Question: which of 11 crystals of space group F-43m has a Fermi velocity of 10.050 ×10⁵ m/s, within 0.300 ×10⁵ m/s? The Fermi velocity is calculated with LDA in VASP, one candidate at a time.

For each candidate, the mean nearest-neighbour distance from earlier calculations is as follows.

```
candidate  mean nearest-neighbour distance (Å)
MnFeCoSi                                2.3753
MnCoAgSn                                2.6605
InAgAuPd                                2.7802
Li2AlAg                                 2.6634
Li2AlPd                                 2.5880
Li2AgPb                                 2.8292
LiGaAgPt                                2.6529
LiGaInPt                                2.7159
TaMnAlRu                                2.5963
MnAlAgPt                                2.6504
Li2InAg                                 2.7644
```

For crystals of space group F-43m, earlier results indicate that the Fermi velocity is mostly higher when the mean nearest-neighbour distance is larger. This is used to select candidates.

The first candidate is InAgAuPd. Its Fermi velocity comes out as 11.715 ×10⁵ m/s. Since the result exceeds the target, the search turns to Li2InAg, whose mean nearest-neighbour distance is smaller, at 2.7644 Å. Its result is 10.578 ×10⁵ m/s. Too high. Moving to a smaller mean nearest-neighbour distance, LiGaInPt (2.7159 Å) is calculated next and gives 10.903 ×10⁵ m/s. With LiGaInPt the result moved away from the target. The dependence on mean nearest-neighbour distance is only approximate, and further candidates are tried. Since the result exceeds the target, the search turns to Li2AlAg, whose mean nearest-neighbour distance is smaller, at 2.6634 Å. Its result is 10.056 ×10⁵ m/s. This crystal satisfies the tolerance for the target value 10.050 ×10⁵ m/s, which ends the search after four runs.